### Searching crystals of space group P-6m2 that contain sulfur for a wanted effective electron mass

Task: among 11 crystals of space group P-6m2 that contain sulfur, find one with an effective electron mass of 0.513 mₑ, within 0.020 mₑ. Each candidate is calculated separately with PBEsol in Quantum ESPRESSO.

The table below lists the band gap of every candidate, taken from earlier calculations.

```
candidate,band gap (eV)
Ba3SeS2,2.00
Ca3SeS2,1.74
Mg3SeS2,1.94
Na3LiS4,1.05
Na2Be3S4,2.33
ZnBeS2,2.05
Y2Se2S,0.77
NaLi2CuS2,0.48
Na2LiCuS2,0.60
AlGaIn2S6,0.34
NaLiS2,1.08
```

To pick the next candidate, we use a trend seen in earlier results for crystals of space group P-6m2 that contain sulfur: a larger band gap mostly comes with a larger effective electron mass. The first candidate is Na3LiS4, with an effective electron mass of 0.409 mₑ. The result is too low, so the search moves to a larger band gap. For NaLiS2, with 1.08 eV, the value is 0.521 mₑ. That is within the tolerance, so this crystal is the answer, found after two runs.